Target for AlN (rock salt): a minimum direct gap of 7.052 eV, within 0.010 eV. I change the biaxial strain in the (001) plane and calculate each setting with HSE06@PBE in GPAW 26.7.0. The crystal structures had been relaxed with PBE before these calculations. I can only run the calculations at -3, -2, -1 and 0 %.

Starting at 0 %, I get 6.831 eV. My starting point was already at the end of the range, and the result there was too low. That leaves only one direction to go, so the next run was -2 %, which gave 6.978 eV. The linear estimate from the last two runs is about -3.0 %. I used -3 %, the closest setting, and got 7.051 eV. Good enough: the result is within tolerance, and I made three runs in total.